The task is to find, among 12 crystals that contain indium, one with an effective electron mass of 0.34 mₑ within 0.01 mₑ. Candidates are calculated one by one with LDA in SIESTA 5.4.2. Structural relaxation preceded these calculations and used PBEsol. The following table lists the band gap for every candidate, taken from earlier calculations.

```
candidate           band gap (eV)
Ga4InP5 (R3m)                 1.1
Sc3In5N8 (P-42m)              1.3
CsInS2 (I-42d)                1.9
MgZnIn4O8 (F-43m)             1.6
Ba3In2O6 (I4/mmm)             0.9
ScIn6BN8 (P-42m)              0.6
Al2GaIn2As5 (Cm)              0.5
AlGaInAs3 (Imm2)              0.4
AlInC3N6 (R3c)                2.3
Al2GaIn2As2P3 (Pm)            0.6
Ba2YInSe5 (Cmc2_1)            1.0
Al2InAs3 (I-4m2)              1.0
```

The search is guided by a trend seen in earlier results for crystals that contain indium: where the band gap is larger, the effective electron mass is mostly larger as well.

The search starts with Sc3In5N8, which gives 0.27 mₑ. To raise the result, a crystal with a larger band gap is taken: CsInS2 (1.9 eV). Its result is 0.33 mₑ. This crystal meets the target of 0.34 mₑ within the tolerance and is the one that was looked for.